For W4Si7Ge (Pm), we look for the biaxial strain in the (001) plane at which the strain normal to the plane equals 0.43 % within 0.09 %. Each run uses MACE-MPA-0 in MACE. Our calculations admit no settings other than -1.6, -0.8, +0.8 and +1.6 %.

The search opens with a run at -1.6 %. It yields 0.97 %. So far the value is too high. Given that a crystal that is stretched in a plane usually gets thinner across it, the search turns to -0.8 %, where the calculation yields 0.47 %. The result is close enough to the target of 0.43 %, so no further run is needed.